## A search among crystals of space group Pm for a given longitudinal speed of sound

Which of 9 crystals of space group Pm reaches a longitudinal speed of sound of 2.00 km/s within 0.10 km/s? We answer this by calculating each candidate in turn with PET-MAD-S 1.6 in UPET 0.3.1.

The table lists the mean atomic mass of each candidate, which is already known.

| candidate | mean atomic mass (u) |
|---|---|
| SiGe4Sn2Pb | 95.4 |
| Zn3CdSeS3 | 60.5 |
| Pd3PtGe4 | 100.6 |
| In8Sb3N5 | 84.6 |
| Hf2TiCN2 | 74.1 |
| Si4GePb2C5 | 55.0 |
| In3Ag3BiSb | 124.9 |
| In3Ag3PbSb | 124.6 |
| Bi4SeS3I4 | 126.6 |

Among crystals of space group Pm, a higher mean atomic mass mostly goes with a lower longitudinal speed of sound, according to earlier results. The search uses this to pick the next candidate. We begin with Pd3PtGe4, which gives 4.31 km/s. Since the value lies above the target, we choose a higher mean atomic mass and calculate In3Ag3BiSb (124.9 u), which gives 2.80 km/s. The result exceeds the target. We therefore pick Bi4SeS3I4, whose mean atomic mass is higher at 126.6 u, and obtain 1.97 km/s. With this result the search finds its crystal and stops after three runs.